# Searching crystals that contain boron for a crystal with a given formation energy

The search covers 16 crystals that contain boron and stops at one whose formation energy is -0.589 eV/atom, within 0.080 eV/atom. Calculations use PET-MAD-S 1.6 in UPET 0.3.1, one candidate per run. Earlier calculations give the mean nearest-neighbour distance of each candidate, listed below.

| candidate | structure | mean nearest-neighbour distance (Å) |
|---|---|---|
| HfTiB2 | Pmc2_1 | 2.116 |
| LaB4 | P4/mbm | 1.978 |
| TaV3B4 | Cm | 2.036 |
| AlRe2B2 | Cmmm | 2.107 |
| Cd3Sn3B2C2 | P-6m2 | 2.310 |
| Ga2BSb2As | I-4m2 | 2.471 |
| ScAl2BN4 | Pm | 1.763 |
| InBBi2 | R3m | 2.544 |
| Sc3BN4 | Pm | 1.819 |
| AlB2PN2 | I-4m2 | 1.776 |
| B4As2PN | R3m | 1.857 |
| Na2AlBC2 | P-6m2 | 2.119 |
| YInB2N4 | Pmmm | 2.181 |
| Ga2B3As5 | R3m | 2.144 |
| B4Sb2PN | R3m | 1.926 |
| Ga2InB3N6 | P3m1 | 1.695 |

The choice of candidate follows a trend from earlier results for crystals that contain boron: where the mean nearest-neighbour distance is larger, the formation energy is mostly higher as well.

1. The first run, for Na2AlBC2, yields a formation energy of 0.248 eV/atom.
2. Too high. The next candidate, Sc3BN4, has a smaller mean nearest-neighbour distance of 1.819 Å and gives -1.504 eV/atom.
3. The linear estimate from the last two results is a mean nearest-neighbour distance of about 1.976 Å. The closest remaining candidate is LaB4, with 1.978 Å. It gives -0.624 eV/atom.

This crystal is the one that was looked for, and the search ends after three runs.